This brief records a search among 12 crystals that contain oxygen for a density of 5.840 g/cm³ (tolerance 0.200 g/cm³). Each candidate is calculated in turn with VASP 6.6.1 at the PBEsol level.

For all candidates, the mean atomic mass is available in advance, as follows.

```
candidate   structure  mean atomic mass (u)
Y2HfO5           Cmcm                 54.54
NaLaPb2O6        Amm2                 67.23
MgIn2GeO6          R3                 42.26
Ba2NiPtO6        P3m1                 62.44
ZrAl2PbO6         R32                 44.84
LiMnPO4       P-42_1m                 22.41
CaLaMn2O6       Fm-3m                 38.49
La4Hf3O12         R-3                 67.53
ZnAl2O4        spinel                 26.19
Ga4SiSnO10       Amm2                 36.60
CaMoSnO6         P312                 38.97
ZrRuPb2O6        I4/m                 70.27
```

Among crystals that contain oxygen, a higher mean atomic mass has in earlier results mostly gone together with a higher density. The search makes use of this tendency.

Calculation begins with Ba2NiPtO6, which gives 7.359 g/cm³. The result is too high, so a crystal with a lower mean atomic mass is taken next: ZrAl2PbO6, with a mean atomic mass of 44.84 u. It gives 7.148 g/cm³. The value lies above the target. Moving to a lower mean atomic mass, the next choice is Ga4SiSnO10 (mean atomic mass: 36.60 u), with the result 5.518 g/cm³. Drawing a straight line through the last two points gives a mean atomic mass of approximately 38.23 u. Among the candidates not yet calculated, CaLaMn2O6 (38.49 u) is nearest, and it gives 5.857 g/cm³. This crystal therefore meets the requirement, and the search concludes after four runs.